Screening crystals of space group Fmmm for a target mean nearest-neighbour distance

Calculations with PBE in VASP were made one candidate at a time to find which of 14 crystals of space group Fmmm had a mean nearest-neighbour distance of 2.9761 Å, with a tolerance of 0.0300 Å.

The table below lists the mean atomic mass of the candidates, which was known before the search began.

| candidate | mean atomic mass (u) |
|---|---|
| NbW2Si6 | 69.9 |
| WMo4 | 113.5 |
| TiTa2Al9 | 54.4 |
| ZrTi2Sn2Pb2 | 119.8 |
| TaW2Si6 | 79.7 |
| TiMo2 | 79.9 |
| VW2Si6 | 65.2 |
| SrCo2CO | 46.7 |
| Fe2Co | 56.9 |
| TaW2 | 182.9 |
| Sc2GaInN4 | 41.3 |
| HfSiGe2Sn4O16 | 45.1 |
| Mn | 54.9 |
| Fe2Ru | 70.9 |

Earlier results for crystals of space group Fmmm had shown that those with a higher mean atomic mass mostly had a larger mean nearest-neighbour distance, and this guided the choice. The first crystal calculated was VW2Si6. Its mean nearest-neighbour distance came out at 2.5918 Å. The result fell short of the target, and a candidate with a higher mean atomic mass was chosen, WMo4 at 113.5 u. This gave 2.7381 Å. As the value was below the target, ZrTi2Sn2Pb2 was calculated next, having a higher mean atomic mass, 119.8 u. It gave 2.9619 Å. It was thus the crystal that had been looked for, with a result matching the target of 2.9761 Å.